For GaBN2 (P3m1), the thickness of a film with (11-20) faces giving a minimum direct gap of 2.12 eV, with a tolerance of 0.03 eV, was searched for. The calculations were carried out at the vdW-DF-cx level using SIESTA 5.4.2. All structures had been relaxed previously, using r2SCAN. Calculations can be performed only at the following settings: 4.3, 5.7, 7.2 and 8.6 Å.

The first run, at 5.7 Å, gave 1.98 eV. The first value lies below the target. To establish which way to proceed, a second run was carried out at 4.3 Å. The result was 1.55 eV. The previous change increased the deviation from the target. The direction was therefore reversed, and a run at 8.6 Å gave 2.21 eV. With the target lying between the results for 5.7 Å and 8.6 Å, the next calculation was performed at 7.2 Å, which gave 2.13 eV. The target of 2.12 eV is thus met within the tolerance, and the search is ended after four runs.